One at a time, 9 crystals with the Heusler structure that contain cobalt are calculated with LDA in VASP 6.6.1 until one shows a net spin moment per atom of 0.306 μB, within 0.040 μB. The table below summarises the density of states near the Fermi level of the candidates, known from earlier calculations.

| candidate | DOS within 0.2 eV of the Fermi level (states/eV per atom) |
|---|---|
| MnGa2Co | 1.51 |
| VCo2Si | 1.22 |
| MnCo2Ge | 0.39 |
| CrCo2Ge | 0.77 |
| Al2CoPt | 0.63 |
| AlFeCo2 | 0.47 |
| CoAg2Sn | 1.03 |
| MnCo2Si | 0.42 |
| AlCo2Mo | 1.18 |

For crystals with the Heusler structure that contain cobalt, earlier results indicate that the net spin moment per atom is mostly smaller where the density of states near the Fermi level is higher. The search uses this as a guide.

The first candidate is AlFeCo2, and its net spin moment per atom comes out as 1.193 μB.

Too high a result calls for a higher density of states near the Fermi level, and VCo2Si, with 1.22 states/eV per atom, gives 0.484 μB.

On a straight line through the two latest results, the target lies near a density of states near the Fermi level of 1.41 states/eV per atom. Among the remaining candidates, MnGa2Co (1.51 states/eV per atom) is closest and yields 0.328 μB.

The crystal thus meets the target within the tolerance, and the search ended.